Calculations with MACE-MPA-0 in MACE were used to determine the share of S replaced by Se for which NbS (WC type) reaches a lattice parameter c of 3.302 Å, within 0.001 Å. The available runs are restricted to 0, 3.7, 5.56 and 12.5 %, and intermediate settings were not computed.

The first run, at 5.56 %, gives 3.305 Å. As the result is too high and the direction is not yet known, a second run at 3.7 % followed, giving 3.302 Å. With this the target of 3.302 Å is met within the tolerance, and the search is complete.